**Adjustment of strain along [11-20] under uniaxial stress to obtain a prescribed density for TaPbSe2 (P-6m2)**

The strain along [11-20] under uniaxial stress at which the density of TaPbSe2 (P-6m2) equals 9.954 g/cm³ within 0.009 g/cm³ is sought. Calculations are carried out with LDA in VASP 6.6.1. Runs are possible at the following settings only: -3, -2, -1 and 0 %.

At 0 %, a value of 9.782 g/cm³ is obtained in the first run. So far the result is too low. It is known that stretching a crystal usually lowers its density. The search is therefore moved to -2 %, and 9.895 g/cm³ is obtained. From a linear estimate based on the last two results, the target is expected near -3.0 %. The closest setting that can be used is -3 %, where 9.957 g/cm³ is obtained. The search therefore ends, the target of 9.954 g/cm³ having been reached within the tolerance after three runs.